The search covers 10 crystals that contain gallium, and ends when a candidate with a minimum direct gap of 1.4 eV, within 0.1 eV, is found. Each r2SCAN calculation is done in VASP. Structural relaxation was carried out separately, with PBE, before these values were calculated.

The mean atomic mass of each candidate is already known and is listed below.

| candidate | mean atomic mass (u) |
|---|---|
| ScGaBN3 (P3m1) | 27.92 |
| Al2Ga5As5P2 (R3m) | 59.94 |
| Al4GaP5 (I-4m2) | 33.25 |
| Ga3In2AsP4 (Imm2) | 63.76 |
| GaInAsP (P3m1) | 72.61 |
| AlGaWO6 (P-42_1m) | 41.84 |
| Al2Ga3As3P2 (R3m) | 54.98 |
| GaIn3P4 (P-43m) | 67.26 |
| Ga2O3 (Ia-3) | 37.49 |
| AlGa2N3 (P6_3mc) | 34.74 |

For crystals that contain gallium, previous results suggest that the minimum direct gap is mostly smaller when the mean atomic mass is higher, and the candidates are chosen with this in mind.

1. Starting with Al2Ga5As5P2, the result is 1.1 eV.
2. Since this lies below the target, the next candidate is Al2Ga3As3P2, with a lower mean atomic mass of 54.98 u. It gives 1.4 eV.

The search is complete after two runs, as this is the crystal sought.